One candidate at a time, PBEsol calculations in GPAW give the ionisation energy of 14 films with (11-20) faces, until one reaches 4.61 eV within 0.09 eV.

The candidates and their band gaps, as found in earlier calculations, are these:

```
candidate          crystal structure                    film  band gap (eV)
YHSe(11-20)                    P-6m2                   5.7 Å            1.2
HfSiC2(11-20)                   P3m1                   6.6 Å            1.1
GeSe(11-20)                      R3m                  21.5 Å            0.4
K4ZnAsP(11-20)                   R3m                  14.1 Å            0.5
Zn3BeSeS3(11-20)                P3m1                   3.7 Å            3.4
CdSnBiSb(11-20)                  R3m                   4.7 Å            0.6
MgZnSe2(11-20)                  P3m1                   8.2 Å            2.4
CsBiF6(11-20)                    R-3                  12.0 Å            3.2
Mg3HgTe2S2(11-20)               P3m1                   8.6 Å            1.9
SiGe3(11-20)                    P3m1        11.9 Å, H-capped            0.9
Ag2BrCl(11-20)                  R-3m                   7.9 Å            1.0
Cd2SeS(11-20)                      –  8 Å, Se at the surface            1.8
CuScO2(11-20)               P6_3/mmc                   4.8 Å            2.0
Tl2BrCl(11-20)                  R-3m                   4.5 Å            3.6
```

For films with (11-20) faces, previous calculations show a trend: the band gap and the ionisation energy mostly rise together. A larger band gap therefore suggests a higher ionisation energy.

The calculation for CsBiF6(11-20), the first candidate, gives 9.56 eV.

To lower the result, we choose GeSe(11-20), whose band gap of 0.4 eV is smaller. The calculation gives 4.67 eV.

With a value this close to the target of 4.61 eV, this crystal is the answer, found after two runs.